Using GPAW 26.7.0 at the r2SCAN level, we looked for a crystal among 9 crystals of space group Cm that contain phosphorus whose band gap is 1.32 eV, within 0.07 eV, one calculation at a time. The mean nearest-neighbour distance of each candidate is already known from earlier calculations:

```
candidate     mean nearest-neighbour distance (Å)
TaNb3As2P2                                 2.5588
AlGaInP3                                   2.3957
WMoSbAsP2                                  2.4241
Zn3Al3As2PS3                               2.3452
In4As3P                                    2.5986
TaNb2P3                                    2.5396
Na2Mg2SbP                                  2.7168
Al2Ga6As7P                                 2.4362
Ga4As3P                                    2.4165
```

The choice is guided by earlier results for crystals of space group Cm that contain phosphorus: in these, a larger mean nearest-neighbour distance usually comes with a smaller band gap.

For Na2Mg2SbP, the first candidate, the band gap is 0.85 eV.

The value is too low, so the next candidate, In4As3P, has a smaller mean nearest-neighbour distance (2.5986 Å). It yields 0.30 eV.

In4As3P does not follow the rule of thumb: its result lies further from the target, so the mean nearest-neighbour distance alone is not enough. We continued. Since the value falls short, we chose Al2Ga6As7P, with a smaller mean nearest-neighbour distance of 2.4362 Å, and obtained 1.32 eV.

This is the crystal sought, so the search ends here.